Which of 11 crystals of space group F-43m that contain phosphorus has a maximum zone-centre phonon frequency without LO shift of 211.1 cm⁻¹, within 20.0 cm⁻¹? The maximum zone-centre phonon frequency without LO shift is calculated with MACE-MPA-0 in MACE, one candidate at a time. Earlier calculations have already determined the mean nearest-neighbour distance of each candidate. These values are listed here.

```
candidate,mean nearest-neighbour distance (Å)
CuRu2P2I2,2.402
BaCaYPO6,2.014
Al2AsP,2.408
Li5PO,2.100
KSrNbPO6,1.989
InAu4P,2.934
In2AsP,2.612
CuIr2P2I2,2.392
Co2CuP2I2,2.348
CuRh2P2I2,2.388
BaNaCePO6,2.024
```

For crystals of space group F-43m that contain phosphorus, earlier results suggest that a larger mean nearest-neighbour distance usually comes with a lower maximum zone-centre phonon frequency without LO shift, so the choice follows that trend. The search begins with KSrNbPO6, and the result is 656.0 cm⁻¹. The result is above the target. The next candidate should have a larger mean nearest-neighbour distance, and In2AsP (mean nearest-neighbour distance 2.612 Å) gives 308.1 cm⁻¹. The value is too high. Moving to a larger mean nearest-neighbour distance, we calculate InAu4P, whose mean nearest-neighbour distance is 2.934 Å, and obtain 197.3 cm⁻¹. The search ends here after three runs: this crystal meets the target.